This entry records a search over biaxial strain in the (0001) plane for Si7Sn3 (R3m). The target is a mean nearest-neighbour distance of 2.415 Å, within 0.001 Å, and each run is a PET-OMAD-S calculation in UPET 0.3.1. The available runs cover -3, -2, -1 and 0 % and nothing in between.

Starting at -3 %, I obtain 2.398 Å. At this point the value was too low, and it is known that stretching a crystal usually moves its atoms apart. Following that, I tried -2 %, which gave 2.404 Å. A straight line through the last two runs reaches the target at about -0.2 %. The nearest setting available is 0 %, which gives 2.415 Å. This result meets the target within the tolerance, and three runs were enough.